Searching crystals that contain copper for a target band gap

One at a time, 12 crystals that contain copper are calculated with HSE06 in VASP 6.6.1 until one reaches a band gap of 2.079 eV, within 0.100 eV. All calculations use structures previously relaxed with PBEsol.

Known mean atomic masses of the candidates:

| candidate | structure | mean atomic mass (u) |
|---|---|---|
| Cd2Cu3AgSn2Se8 | C2 | 87.03 |
| CuSbS2 | Pnma | 62.36 |
| Ba2CuMoSe6 | I4/m | 90.80 |
| NaCdCuTe2 | P-4m2 | 90.83 |
| Cu4IBr3 | P-43m | 77.60 |
| YInCu2O4 | P-3m1 | 49.35 |
| NaTiCuN2 | P-4m2 | 32.48 |
| Cu2S | Pn-3m | 53.05 |
| CdCuAgSnSe4 | I-4 | 89.80 |
| MgCuAs | P4/nmm | 54.26 |
| KCuH2O2 | C2 | 22.78 |
| Cu2HgSnSe4 | I-42m | 95.28 |

Within crystals that contain copper, earlier results indicate that the band gap is mostly smaller where the mean atomic mass is higher. This guides which candidate comes next. The search starts with Ba2CuMoSe6, which gives 0.000 eV. This is too low, so the next candidate has a lower mean atomic mass: YInCu2O4, at 49.35 u. It gives 1.962 eV. Below the target. Next is NaTiCuN2, whose mean atomic mass is lower at 32.48 u, giving 2.073 eV. This crystal is the one sought, and the search ends.